We determine the pressure at which the lattice parameter a of Al2PN (P-6m2) reaches 3.6429 Å within 0.0010 Å, using PBE+D3(BJ) calculations in VASP. Runs are available at 0, 2, 4 and 6 GPa and at no intermediate values.

Starting from 0 GPa, the result is 3.6520 Å.

Because pressure usually shortens the lattice parameters, a result that is too high points to 4 GPa as the next setting. This run gives 3.6326 Å.

A straight line through the last two runs reaches the target near 1.9 GPa. The nearest available setting, 2 GPa, gives 3.6423 Å.

Agreement with the target of 3.6429 Å is within the tolerance, which concludes the search after three runs.